At what share of Mo replaced by Au is the lattice parameter c of Mo (bcc) 2.7700 Å, to within 0.0060 Å? We find out with PBE calculations in VASP. Runs are possible only at 0, 33.3, 50, 83.3 and 100 %.

A run at 0 % opens the search with 2.7377 Å. The first run uses the setting at one end of the range and gives a value that is too low. Only settings on one side remain, so 50 % comes next. It gives 2.7998 Å.

A straight line through the last two results puts the target at roughly 26 %. At 33.3 %, the nearest setting available, the value is 2.7672 Å. This meets the target of 2.7700 Å within the tolerance, and the search stops.